# Search over biaxial strain in the (001) plane for a target mean nearest-neighbour distance of TiCo (CsCl type)

Calculations with PET-OMat-S in UPET are used to find the biaxial strain in the (001) plane at which the mean nearest-neighbour distance of TiCo (CsCl type) comes to 2.5709 Å, within 0.0010 Å. The choice of setting is confined to -1.5, -0.75, 0, +0.75 and +1.5 %, as runs cannot be performed anywhere else.

A first run was made at −0.75 %, giving 2.5765 Å. The result so far is too high. Given that stretching a crystal usually moves its atoms apart, the appropriate next setting is −1.5 %, and the value obtained with it is 2.5715 Å. The tolerance is met, so the search is ended here.